This search looks for the share of Cl replaced by Br at which CsMgCl3 (R-3m) has a mean nearest-neighbour distance of 2.78 Å, within 0.01 Å. Each run uses PBEsol in VASP. Runs are available only at 0, 11.1, 55.6, 77.8 and 100 %.

Starting at 77.8 %, the calculation gives 2.81 Å. The value is above the target. The direction is not yet known. A second run at 11.1 % gives 2.72 Å. The last two runs, joined by a straight line, point to about 56 %. The next run is at 55.6 %, the nearest setting. It gives 2.78 Å. No further runs are needed. The tolerance is met.